# Identification of a crystal with the required density among crystals that contain copper

The search covers 9 crystals that contain copper, with a target density of 7.67 g/cm³ and a tolerance of 0.20 g/cm³. Calculations are made with r2SCAN in VASP 6.6.1, one candidate at a time.

The candidates are listed with their known mean atomic mass.

```
candidate,mean atomic mass (u)
AlCuO2 (P3m1),31
ScCuSeS (Pmm2),55
Ti2TaNbCu2Ru2 (Pmm2),87
Hf2InCuO6 (R3),63
Al2Cu3S6 (R3),40
Zn5CuO6 (P3m1),41
AlCuAgPd (F-43m),76
GaCd4CuO6 (P2/m),57
TlCu7O4 (P2/m),59
```

The choice is guided by a trend seen in earlier results for crystals that contain copper: the mean atomic mass and the density mostly rise together. Hf2InCuO6 is calculated first, giving 8.45 g/cm³. The result is too high. GaCd4CuO6, whose mean atomic mass is lower at 57 u, follows and gives 7.69 g/cm³. With two runs made in total, this crystal is identified as the one sought.